### ZrSi3Ge2C2 (R3m): finding the right pressure for a target lattice parameter c

Take ZrSi3Ge2C2 (R3m). Which pressure gives it a lattice parameter c of 43.43 Å, to within 0.05 Å? We'll find out by running PBEsol in VASP 6.6.1. Runs are possible at 0, 2.5, 5 and 10 GPa. That's the full list.

Start with 0 GPa. It comes out at 43.73 Å. Our value is too high. Because pressure usually shortens the lattice parameters, the next step is 2.5 GPa. It gives 43.44 Å. Close enough to 43.43 Å. We can stop.